Crystals of space group P6/mmm: matching a target maximum zone-centre phonon frequency without LO shift

The task is to find which of 9 crystals of space group P6/mmm has a maximum zone-centre phonon frequency without LO shift of 828 cm⁻¹, within 10 cm⁻¹. The maximum zone-centre phonon frequency without LO shift is calculated for one candidate at a time, with PET-OMat-S in UPET.

The bulk modulus of every candidate is known from earlier calculations. It is listed below.

```
candidate	bulk modulus (GPa)
HfFe6Si6	178.6
TiFe6Si6	178.1
ThCu2	94.5
PrCu3C2	144.5
ZrFe6Si6	182.6
CaHfPd10	134.3
FeB2	199.0
CaHfPt10	188.4
Ti	106.0
```

Earlier results cover crystals of space group P6/mmm. In them, a higher maximum zone-centre phonon frequency without LO shift usually accompanies a higher bulk modulus. That trend guides which candidate comes next.

1. CaHfPd10 is calculated first. Its maximum zone-centre phonon frequency without LO shift is 308 cm⁻¹.
2. The result is below the target. So a crystal with a higher bulk modulus comes next: FeB2, at 199.0 GPa. It yields 826 cm⁻¹.

It matches the target of 828 cm⁻¹. The search stops after two runs.